Determination of the strain along [0001] under uniaxial stress that yields a prescribed volume per atom in Be3Cd3SeS5 (P3m1)

For Be3Cd3SeS5 (P3m1), the strain along [0001] under uniaxial stress giving a volume per atom of 20.067 Å³ within 0.010 Å³ is searched for, using PET-MAD-S 1.6 as implemented in UPET. The settings considered here are restricted to -1, 0, +1 and +2 %.

The first run, at -1 %, yields 19.994 Å³. It is known that stretching a crystal usually gives it more volume. With the current value too low, the calculation was therefore repeated at 0 %, which yielded 20.070 Å³. The target is thus reached within the tolerance, and the search was completed after two runs. An exact value of 20.067 Å³ would correspond, by interpolation between the runs, to roughly -0.04 %.